**Screening crystals that contain gallium for a wanted shear modulus**

Goal: find, among 10 crystals that contain gallium, a crystal whose shear modulus is 44.6 GPa give or take 4.0 GPa. Method: PBEsol, code: VASP, one crystal per run. The following table collects the volume per atom of the candidates from earlier calculations.

| candidate | structure | volume per atom (Å³) |
|---|---|---|
| GaAu3 | Cu3Au type | 16.728 |
| Al10GaInN12 | C2/m | 8.770 |
| MgGaInO4 | Imma | 11.640 |
| Al2GaInSb4 | R3m | 30.415 |
| GaCuSeS | Cc | 19.827 |
| GaBP2O8 | P-4 | 12.496 |
| Ga2CuAsS2 | I-4m2 | 19.744 |
| Ga3P2N | P3m1 | 17.092 |
| Al5GaN6 | R3 | 10.612 |
| Al2GaSb2P | P3m1 | 25.932 |

Among crystals that contain gallium, a larger volume per atom mostly goes with a lower shear modulus, according to earlier results. This tells us where to look first.

The first candidate is Al5GaN6. Its shear modulus comes out as 117.4 GPa.

Too high. The next candidate is GaCuSeS, with a larger volume per atom of 19.827 Å³, and it gives 34.0 GPa.

A straight line through the last two results puts the target at a volume per atom of about 18.656 Å³. Of the candidates left, Ga2CuAsS2 comes nearest (19.744 Å³), and it gives 37.9 GPa.

To bring the value up we choose a smaller volume per atom: Ga3P2N has 17.092 Å³ and gives 52.4 GPa.

No crystal was found in this search. The rule we followed, read together with the values calculated so far, puts the volume per atom of the wanted crystal between 17.092 Å³ and 19.744 Å³. We have no untried candidate in that interval, so the search stops. Of everything computed, Ga2CuAsS2 came nearest, with 37.9 GPa.